Among 11 crystals of space group Cmmm, one with a maximum zone-centre phonon frequency without LO shift of 418 cm⁻¹ within 30 cm⁻¹ is sought. The calculations use PET-MAD-S 1.6 in UPET, one candidate at a time. The mean atomic mass is already known for each candidate and is listed below.

```
candidate  mean atomic mass (u)
Si4CN3                       21
Mo4C3                        60
AuAsF4                       58
SnSiO4                       35
BaMgC4                       35
Ti3TaW4                     132
Tl4Br3Cl                    137
Zn6Te5Se                     92
TiSeO4                       32
CrMoO6                       30
Hf2W                        180
```

For crystals of space group Cmmm, earlier results indicate that maximum zone-centre phonon frequency without LO shift mostly falls where mean atomic mass is higher. The search uses this to pick candidates.

1. For the first candidate, Zn6Te5Se, the maximum zone-centre phonon frequency without LO shift comes out at 149 cm⁻¹.
2. The value lies below the target. A candidate with a lower mean atomic mass is needed. AuAsF4, at 58 u, gives 438 cm⁻¹.

That matches 418 cm⁻¹ closely enough, so the search stops after two runs.